Finding the strain along [11-20] under uniaxial stress that gives InMo3Te3 (P6_3/m) a target density

Here we search for the strain along [11-20] under uniaxial stress that brings the density of InMo3Te3 (P6_3/m) to 7.070 g/cm³ within 0.006 g/cm³, using PBE in GPAW. Only -1, 0, +1 and +2 % can be chosen as settings for a run.

We begin with 0 %, which gives 7.106 g/cm³.

The current value is too high, and since stretching a crystal usually lowers its density, we choose +1 % for the next run. It yields 7.068 g/cm³. This matches the target of 7.070 g/cm³ within the tolerance, so the search stops after two runs.